# Adjusting strain along [010] under uniaxial stress to reach a target volume per atom in SiSn2Pb (Pmm2)

Calculations with PBEsol in VASP are used to find at which strain along [010] under uniaxial stress the volume per atom of SiSn2Pb (Pmm2) equals 32.16 Å³, within 0.01 Å³. Calculations are available only at 0, +0.75, +1.5 and +2.25 %.

At +2.25 %, the first calculation gives 32.45 Å³. So far the value is too high. It is known that stretching a crystal usually gives it more volume, and this points to +0.75 % as the next setting. The calculation there gives 32.26 Å³. A linear estimate from the two latest runs gives about −0.04 %. Running at 0 %, the closest available setting, yields 32.16 Å³. This meets the target of 32.16 Å³ within the tolerance, which ends the search.